## Finding the pressure that gives TiIr (CsCl type) a chosen extinction coefficient at 193 nm

The question here is at which pressure the extinction coefficient at 193 nm of TiIr (CsCl type) reaches 2.598, within 0.006. We answer it with LDA calculations in Elk 10.4.9. The structures used here come from an earlier relaxation with r2SCAN. The available settings are limited to 0, 4, 8 and 12 GPa.

Starting at 12 GPa, the result is 2.615.

The first run already used a setting at one end of the range, and its result came out too high. That leaves only the settings on one side, so the next run uses 8 GPa, which gives 2.583.

Between the neighbouring settings 8 GPa and 12 GPa, the results bracket the target of 2.598, but neither lies within the tolerance. So no available setting works here. The nearest is 8 GPa, giving 2.583, and a straight line between the two results suggests the target would be met at about 9.9 GPa.